## Finding the biaxial strain in the (110) plane at which Cr3Si (Pm-3n) reaches a given mean nearest-neighbour distance

At which biaxial strain in the (110) plane does the mean nearest-neighbour distance of Cr3Si (Pm-3n) reach 2.3034 Å, within 0.0020 Å? Calculations with PBEsol in VASP 6.6.1 answer this. Runs are available only at -2, -1, 0, +1 and +2 %.

The run at -1 % comes first and gives 2.2850 Å. The current value is too low. Stretching a crystal usually moves its atoms apart, so 0 % is the next choice, and it gives 2.2979 Å. Still short of the target after the last step, we go further to +2 %, which yields 2.3079 Å. A linear estimate from the last two runs puts the target at about +1.1 %, so we run the closest setting, +1 %, and get 2.3030 Å. That is within tolerance, so no further run is needed. The search took four runs.